# Finding the strain along a shortest lattice vector under uniaxial stress that gives Sn2SeS3 (single layer) a chosen band gap

The question is at which strain along a shortest lattice vector under uniaxial stress the band gap of Sn2SeS3 (single layer) reaches 0.991 eV. A tolerance of 0.003 eV is allowed. Calculations with PBEsol in FLEUR answer it. The crystal structures were relaxed beforehand with r2SCAN. We can run the calculation at 0, +1.5, +3 and +6 %, and at no other setting.

A run at +6 % comes first. It returns 1.020 eV. An extreme setting was tried first. The value there is too high. Only one direction is left open. Setting +3 % is run next. It yields 0.997 eV. The direction was right, the step too short. We go on to 0 %. The value is 0.916 eV. The target lies between the results at 0 % and +3 %. So the next run is at +1.5 %, between them. It gives 0.990 eV. This matches the target of 0.991 eV within the tolerance. The search ends after four runs.